Pressure as a handle on the mean nearest-neighbour distance of GdZn (CsCl type)

The goal is to find the pressure at which the mean nearest-neighbour distance for GdZn (CsCl type) comes to 3.110 Å, within 0.001 Å. I ran rMS-RPBEl calculations in VASP at several settings. Runs are limited to 0, 0.5, 1 and 1.5 GPa, and no other settings are available.

Starting at 0.5 GPa, the result is 3.099 Å.

As the value is too low and pressure usually brings the atoms closer together, the search shifts to 0 GPa. That run gave 3.110 Å. This one is inside the tolerance, which ends the search.